### Searching crystals of three elements for a wanted density

To find a density of 8.37 g/cm³ within 0.10 g/cm³ among 12 crystals of three elements, we calculated the candidates one at a time with r2SCAN in the unnamed plane-wave code. The candidates and their known values of mean atomic mass are listed below.

```
candidate         structure  mean atomic mass (u)
AlGa2N3                P3m1                  34.7
Na2IBr                 R-3m                  63.2
In3BAs4                  Cm                  81.9
Al4SbN3                  Pm                  34.0
Ga4SbN3                Pmm2                  55.3
H7ClO3                   Cc                   8.2
LaIn2Rh                Cmcm                 117.9
AgWCl3     cubic perovskite                  79.6
SnSeS                  P3m1                  76.6
GaCuSe2        chalcopyrite                  72.8
Ga2SbAs               I-42d                  84.0
LiNbO3                 R-3c                  29.6
```

Among crystals of three elements, a higher mean atomic mass has mostly gone with a higher density in earlier results, and the search uses that as a guide.

The first candidate is SnSeS, with a density of 4.90 g/cm³.

The result is below the target, so the next candidate should have a higher mean atomic mass. Ga2SbAs, with 84.0 u, comes out at 5.44 g/cm³.

Since that is too low, we pick LaIn2Rh, whose mean atomic mass is higher at 117.9 u. Its result is 8.42 g/cm³.

This is the crystal the search was after, found after three runs.